Wanted is the shear strain between [0001] and [11-20] at which the mean nearest-neighbour distance of Co4Si3Ge (R3) comes to 2.3027 Å, give or take 0.0008 Å. The answer comes from calculations with PBEsol in VASP. The available settings are limited to 0, +1.2, +2.4 and +3.6 %.

The first run, at 0 %, gives 2.3133 Å. At the extreme setting of the first run, the value is too high. This leaves settings on one side only. The search moves to +1.2 %. It gives 2.3089 Å. A linear estimate from the last two runs puts the target at about +2.9 %. The closest setting on offer is +2.4 %. It gives 2.3030 Å. This is within the tolerance of the target. The search ends with three runs in total.